## Search among crystals that contain tin for a target shear modulus

Calculations with PET-OMat-S in UPET 0.3.1 are run on 10 crystals that contain tin, one after the other, until one has a shear modulus of 59.3 GPa within 2.0 GPa. The following table gives the mean nearest-neighbour distance of every candidate. The values come from earlier calculations.

| candidate | structure | mean nearest-neighbour distance (Å) |
|---|---|---|
| Mg3Sn | Cu3Au type | 3.1681 |
| Ge3SnSe4 | Cmmm | 2.8470 |
| NiAg2Sn | Pmn2_1 | 2.7885 |
| SiGe4Sn5 | Cm | 2.5823 |
| SiSn3S8 | C2 | 2.3001 |
| Si7Ge2Sn | R3m | 2.4055 |
| CdFe3Sn | R3m | 2.5681 |
| SiGeSnN4 | Cm | 1.9443 |
| CoNiSiSn | P4mm | 2.3770 |
| Ge4SnC3 | P3m1 | 1.9921 |

The choice is guided by earlier results for crystals that contain tin. In these, the shear modulus is mostly lower where the mean nearest-neighbour distance is larger.

The first candidate is CdFe3Sn. Its shear modulus comes out at 32.8 GPa.

Too low. Next is CoNiSiSn, whose mean nearest-neighbour distance is smaller at 2.3770 Å. The result is 36.3 GPa.

The result falls short of the target. We move to Ge4SnC3, with a smaller mean nearest-neighbour distance of 1.9921 Å, and get 58.5 GPa.

This is the crystal sought. The search ends after three runs.